The question now is at which share of Al replaced by Ga the density of MgAl2O4 (spinel) reaches 4.7 g/cm³, to within 0.1 g/cm³. I answer it with PBEsol calculations in VASP. The runs I have available cover 0, 25, 50, 75 and 100 % and nothing in between.

I begin at 25 %, which gives 4.0 g/cm³. Too low, then. I do not yet know which way to move, so I try 0 %, which gives 3.5 g/cm³. The linear estimate from the last two runs is about 60 %. The nearest setting I can use is 50 %, and there I obtain 4.4 g/cm³. A straight line through the last two runs reaches the target at about 67 %. The nearest setting available is 75 %, which gives 4.8 g/cm³. That meets the target 4.7 g/cm³ within the tolerance, and I stop.